Finding the biaxial strain in the (010) plane that gives SeS2 (C2) the wanted maximum zone-centre phonon frequency without LO shift

The task here is to find the biaxial strain in the (010) plane at which SeS2 (C2) has a maximum zone-centre phonon frequency without LO shift of 430.53 cm⁻¹, allowing 0.60 cm⁻¹ either way. The calculations use PBE+D3(BJ) in the unnamed code. For this question, I am limited to -2, -1, 0, +1 and +2 %.

I start with a run at 0 % and obtain 434.60 cm⁻¹. The value so far is too high, but I do not yet know which way to go. A second run at +1 % gives 432.00 cm⁻¹.

From the last two runs, a straight line suggests about +1.6 %. I take +2 %, the nearest available setting, which gives 429.23 cm⁻¹. Between the neighbouring settings +1 % and +2 % the result passes 430.53 cm⁻¹, but neither of them comes within the tolerance. Of the two, +2 % is closer, giving 429.23 cm⁻¹. If I draw a straight line between them, it meets the target at roughly +1.5 %.

I collect every run described above in the following table, in the order in which they were made.

```
strain (%)	max. phonon at Γ, no LO shift (cm⁻¹)
0	434.60
1	432.00
2	429.23
```